# A search among crystals that contain barium for a given formation energy

We ask which of 11 crystals that contain barium has a formation energy of -0.5100 eV/atom, within 0.1000 eV/atom, and calculate the formation energy one candidate at a time with r2SCAN+rVV10 in the unnamed code.

The table below lists the volume per atom of every candidate from earlier calculations.

```
candidate  structure  volume per atom (Å³)
Ba2TaBiO6        R-3                  15.6
Ba2TaRuO6      Fm-3m                  13.2
Ba3Zr2O7      I4/mmm                  15.9
Ba2TiSnO6      Fm-3m                  13.3
BaNiS3      P6_3/mmc                  21.2
Ba2HfTiO6      Fm-3m                  13.5
BaI2            R-3m                  50.5
BaSi2         P4_332                  25.2
Ba2NbBiO6       Amm2                  16.6
BaSrSi4       C222_1                  24.2
Ba2GeSnF8       P4mm                  16.1
```

Among crystals that contain barium, a larger volume per atom mostly goes with a higher formation energy, according to earlier results. The search uses this to pick the next candidate.

The first candidate is Ba2TaBiO6, and its formation energy comes out as -2.8367 eV/atom.

The result falls short of the target. We therefore pick BaSi2, whose volume per atom is larger at 25.2 Å³, and obtain -0.4661 eV/atom.

The search therefore ends with this crystal after two runs.